Using UPET with PET-OMat-S, we search for the pressure at which the mean nearest-neighbour distance of ZnCdO2 (P4/mmm) equals 2.2779 Å to within 0.0030 Å. We are restricted here to a fixed set of settings, namely 0, 3, 6 and 12 GPa.

A first run at 0 GPa gives a value of 2.2923 Å. The result is too high. Physics helps with the next choice here: pressure usually brings the atoms closer together. Following this, we move to 6 GPa, which gives 2.2632 Å. By a linear estimate through the last two runs, the target lies near 3.0 GPa. The run at 3 GPa, the nearest available setting, gives 2.2770 Å. This value is close enough to the target, so the search is finished.